At which pressure does the maximum zone-centre phonon frequency without LO shift of ZnHgSeS (R3m) reach 289 cm⁻¹, within 1 cm⁻¹? Calculations with SevenNet-l3i5+D3(BJ) in SevenNet should answer this. The available settings are 0, 1, 2 and 4 GPa, and no others.

We start at 0 GPa and get 274 cm⁻¹.

Too low on the first run, at the edge of the range. Only one direction is left to search. With 2 GPa, the result is 288 cm⁻¹.

This meets the target, and we stop.